Calculations with LDA in Quantum ESPRESSO are used to find, among 11 crystals of space group Pm that contain oxygen, one with a band gap of 1.275 eV within 0.080 eV. Each calculation treats a single candidate. The geometries on which these values rest were obtained by relaxation with PBE.

The table below gives the known mean atomic mass of every candidate.

| candidate | mean atomic mass (u) |
|---|---|
| Mg3Zn4CdO8 | 35.93 |
| LiAgCO3 | 29.14 |
| Co2Sb2SO | 68.24 |
| ScZn2Al2InO8 | 33.75 |
| TiTaNb2O8 | 45.22 |
| TiTa2WO8 | 60.13 |
| ZrMoO5 | 38.17 |
| Zn3CuO4 | 40.46 |
| TaVO5 | 44.56 |
| TiTaV2O8 | 38.22 |
| Mg2AlGaIn2O8 | 35.92 |

Within crystals of space group Pm that contain oxygen, those with a higher mean atomic mass have in earlier results mostly shown a smaller band gap. The next candidate is chosen with this in mind.

The first candidate is ZrMoO5, whose band gap comes out as 0.763 eV.

Too low a result calls for a lower mean atomic mass. The candidate LiAgCO3, at 29.14 u, gives 1.410 eV.

A straight line through the last two results places the target at a mean atomic mass of about 31.02 u. Of the remaining candidates, ScZn2Al2InO8 comes nearest (33.75 u), and it gives 2.284 eV.

Contrary to expectation, the calculation for ScZn2Al2InO8 moves the result away from the target. The mean atomic mass is therefore not decisive by itself. The search is continued. Since the value is too high, the search moves to a higher mean atomic mass and takes Mg3Zn4CdO8 (35.93 u), which yields 1.330 eV.

This is the crystal that was looked for, and the search stops here.